We seek the pressure at which the density of HfWS5 (I4mm) reaches 3.69 g/cm³ within 0.01 g/cm³, using calculations with PBE in Quantum ESPRESSO. The accessible settings are limited to 0, 1, 2 and 3 GPa.

We start at 0 GPa, which gives 3.54 g/cm³. The current value is too low, and pressure raises the density. Accordingly, 1 GPa is tried next and yields 3.61 g/cm³. A straight line through the last two runs reaches the target at about 2.1 GPa. The nearest available setting, 2 GPa, gives 3.69 g/cm³. The target of 3.69 g/cm³ is thus met within tolerance, after three runs.